### In search of the right pressure: the volume per atom of RuGeSe4 (Cmmm)

The aim here is to find the pressure at which RuGeSe4 (Cmmm) attains a volume per atom of 21.94 Å³, to within 0.03 Å³. The answer comes from calculations with PBE, run in VASP. Calculations are available only at the following settings: 0, 0.5, 1 and 2 GPa.

A first calculation at 0 GPa yields 22.60 Å³. It is well established that pressure lowers the volume per atom. As the current result was too high, the setting 0.5 GPa was the sensible next choice, and it returned 22.43 Å³.

Drawing a straight line through the last two points places the target near 1.94 GPa. The run is made at 2 GPa, the nearest possible setting, and returns 21.95 Å³. This meets the target within the tolerance, and three runs were needed in all.